# A survey of films with (111) faces for a target surface energy

Among 8 films with (111) faces, we seek one whose surface energy is 0.5 J/m² within 0.1 J/m², calculating candidates one by one with r2SCAN in VASP 6.6.1.

From earlier work, the mean nearest-neighbour distance is available for each of the candidates, and is collected in the following table.

| candidate | crystal structure | film | mean nearest-neighbour distance (Å) |
|---|---|---|---|
| TiAl3(111) | Cu3Au type | 9.1 Å | 2.73 |
| LuGa3(111) | Cu3Au type | 7.2 Å | 2.85 |
| CoSi2(111) | fluorite | 15.3 Å | 2.29 |
| Rb2PtI6(111) | Fm-3m | 12.9 Å | 2.96 |
| YGa3(111) | Cu3Au type | 14.6 Å | 2.92 |
| Al(111) | fcc | 14.0 Å | 2.82 |
| Cs2ZrI6(111) | Fm-3m | 13.3 Å | 3.14 |
| Mg2Sn(111) | antifluorite | 7.8 Å | 2.87 |

Which candidate to try is decided with reference to films with (111) faces, for which earlier work shows that a larger mean nearest-neighbour distance is mostly accompanied by a lower surface energy.

The first candidate is Al(111), whose surface energy comes out at 0.9 J/m². This is too high, so a crystal with a larger mean nearest-neighbour distance is taken next: Rb2PtI6(111), whose mean nearest-neighbour distance is 2.96 Å. It gives 0.1 J/m². Of the candidates not yet calculated, Mg2Sn(111), with a mean nearest-neighbour distance of 2.87 Å, lies nearest to the linear estimate of 2.89 Å. It gives 0.5 J/m². As the value lies within the tolerance of the target, this crystal is the one sought, found after three runs.